In this example we ask at which pressure the lattice parameter b of TiSi2O6 (C222) reaches 9.156 Å, within 0.030 Å. We answer the question with calculations using PET-OMAD-S in UPET 0.3.1. In the present case, a calculation can be run at 0, 3, 6 and 12 GPa only.

At 0 GPa, the calculated value is 9.428 Å. The current value is too high. From physics we expect the following: pressure usually shortens the lattice parameters. Following this, we continue with 6 GPa and obtain 9.166 Å. This lies within the tolerance, and we stop the search at this point.